For SnC (wurtzite), the question is which thickness of a hydrogen-capped film with (10-10) faces brings the ionisation energy to 4.93 eV, within 0.01 eV. This is answered by calculations with HSE06 in VASP. All structures used here were relaxed beforehand with PBEsol. Runs are limited to 6.1, 9.2, 12.3 and 15.4 Å, and no intermediate settings are available.

A first calculation is made at 6.1 Å and gives 5.15 eV.

At the extreme setting used first, the value was too high. Settings on one side are therefore the only ones left, and 12.3 Å was tried next. It gave 4.96 eV.

The direction was correct, but the step was not large enough, so a run at 15.4 Å follows. It yields 4.93 eV.

The result is within the tolerance of the target value, so no further runs are needed.